Search among crystals that contain copper for a given minimum optical phonon frequency

I want to find which of the 11 crystals that contain copper reaches a minimum optical phonon frequency of 34.53 cm⁻¹, within 4.00 cm⁻¹. To answer this I calculate one candidate at a time with AM05 in SIESTA 5.4.2.

I collected the bulk modulus of the candidates from earlier calculations in the following table.

| candidate | bulk modulus (GPa) |
|---|---|
| ZnAl4Cu (I422) | 101 |
| GaCu6Sb (Pmm2) | 136 |
| Cu3AgO2 (R-3m) | 93 |
| InCu2Sb (P-6m2) | 87 |
| Cu3Ag (Cu3Au type) | 159 |
| CdCuS2 (P3m1) | 66 |
| GaCuBTe4 (I-4) | 40 |
| Cu2PbS2 (I4/mmm) | 79 |
| SrCu2S2 (I4/mmm) | 78 |
| Rb3K3Cu2O2 (P-4m2) | 20 |
| AlIn2Cu3O6 (C2/m) | 139 |

Earlier results for crystals that contain copper show that those with a higher bulk modulus mostly have a higher minimum optical phonon frequency. I used this to guide the choice. For GaCu6Sb, the first candidate, I get 91.10 cm⁻¹. Above the target, so next comes SrCu2S2, whose bulk modulus is lower at 78 GPa. It gives 90.45 cm⁻¹. Since the result is above the target, I picked a crystal with a lower bulk modulus: GaCuBTe4, at 40 GPa. It gives 64.70 cm⁻¹. That is too high, so the next candidate should have a lower bulk modulus. I chose Rb3K3Cu2O2, whose bulk modulus is 20 GPa. It gives 33.41 cm⁻¹. The result meets the target value 34.53 cm⁻¹, so this is the crystal I was looking for.